Band gap on the k-point mesh of crystals of space group Cmcm and selection of a candidate

A crystal with a band gap on the k-point mesh of 1.61 eV, within a tolerance of 0.10 eV, is sought among 10 crystals of space group Cmcm. Calculations are performed one crystal at a time, with PBE+U in VASP 6.6.1. A gap below 0.1 eV counts as zero.

The table below lists the candidates together with their mean atomic mass, which is available beforehand.

```
candidate	mean atomic mass (u)
K3FePtO4	48.02
GaCoF5	31.95
EuEr2Ga3Ru2	112.22
NiSnSbF7	43.21
Cs3MnCuO4	64.58
MnSO4	25.17
Tl2NiF5	70.31
Eu2Ag2Ge3	105.36
KVAgO3	40.98
Rb3CoNiO4	48.67
```

Among crystals of space group Cmcm, a higher mean atomic mass has mostly been found together with a smaller band gap on the k-point mesh in earlier results, and the search is guided accordingly. A first calculation for K3FePtO4 gave a band gap on the k-point mesh of 0.61 eV. Being below the target, the result points to a lower mean atomic mass. For MnSO4 (mean atomic mass 25.17 u), the calculation gave 4.05 eV. A straight line through the last two results put the target at a mean atomic mass of about 41.38 u. Of the remaining candidates, KVAgO3 came nearest (40.98 u) and gave 1.55 eV. The result lies within the tolerance, and the crystal is taken as the one that was looked for.